## Searching crystals that contain chromium for a target elastic constant C11

One at a time, candidates from 14 crystals that contain chromium are calculated with PET-OMat-S in UPET 0.3.1 until one shows an elastic constant C11 of 352.52 GPa, within 20.00 GPa.

The formation energy of every candidate is known from previous calculations and is collected in the following table.

| candidate | structure | formation energy (eV/atom) |
|---|---|---|
| VCrCd2Pt2 | R3m | 0.176 |
| LiCrSeS | R3m | −0.910 |
| Cr3Fe3Pb2 | P-6m2 | 0.481 |
| CrN | rock salt | −0.444 |
| Cr4MoN5 | P-6m2 | −0.529 |
| Cr2GaCo | Heusler | 0.149 |
| CrMoCN | R3m | −0.141 |
| MgCr4Ga | P4/nmm | 0.158 |
| HfCrN2 | P4/mmm | −1.121 |
| Cr6AlSiC4 | P-6m2 | −0.124 |
| Zr2Ta3CrN6 | P3m1 | −1.003 |
| VCr5C4 | P-3m1 | −0.049 |
| CrCd2NiPt2 | R3m | 0.235 |
| Cr2Mo2CN3 | P3m1 | −0.409 |

Earlier results for crystals that contain chromium show that those with a higher formation energy mostly have a lower elastic constant C11. This relation guides the choice among the candidates.

The search starts with Cr4MoN5, which gives 587.06 GPa. The result is too high. The next candidate therefore has a higher formation energy: CrCd2NiPt2, at 0.235 eV/atom, which gives 125.90 GPa. A straight line through the last two results suggests a formation energy near −0.140 eV/atom. CrMoCN, at −0.141 eV/atom, is the nearest remaining candidate and yields 383.34 GPa. A straight line through the last two results puts the target at a formation energy of about −0.096 eV/atom. Among the crystals left, Cr6AlSiC4 comes nearest, with −0.124 eV/atom, and it gives 344.69 GPa. This crystal is therefore the one sought, and the search ends.